At what biaxial strain in the (010) plane does MnFe3 (Pmm2) have an in-plane stress of −6.2 GPa, within 1.0 GPa? PW91 runs in SIESTA 5.4.2 are used to find out. The available settings are -1.6, -0.8, +0.8 and +1.6 %, and nothing in between can be run.

Starting at +1.6 % yields 8.4 GPa. So far the result is too high, and more stretching needs more tensile stress. That points to −0.8 %, which gives −6.1 GPa. That is within the tolerance of the target, so the search ends.